Among 11 crystals that contain oxygen, I looked for one with a band gap of 3.84 eV, give or take 0.20 eV. Each candidate was calculated separately with PBE in VASP 6.6.1.

These are the formation energy values from earlier calculations, one per candidate:

| candidate | formation energy (eV/atom) |
|---|---|
| BaCaMn2O6 (P-6m2) | -2.1884 |
| Re2MoO9 (Cmmm) | -1.6694 |
| InCuO2 (P4mm) | -0.7112 |
| Na3LiNb4O12 (R3) | -2.5613 |
| Y2ZrHfO7 (Cm) | -3.4346 |
| La2LuAlO6 (Cm) | -3.2843 |
| TiCo3O6 (R3) | -1.5561 |
| Ga2In2SiO8 (C2/m) | -1.8630 |
| SiO2 (Pna2_1) | -2.8114 |
| Zn2As2O7 (C2/m) | -1.2787 |
| LaSc2BiO6 (P4/mmm) | -2.6979 |

Earlier results for crystals that contain oxygen show that a higher formation energy mostly goes with a smaller band gap, so that's a useful guide for picking the next candidate.

LaSc2BiO6 comes first, at 1.76 eV. Too low means going to a lower formation energy. For Y2ZrHfO7 (formation energy -3.4346 eV/atom) the result is 3.81 eV. This crystal fits 3.84 eV, which means the search is over after two runs.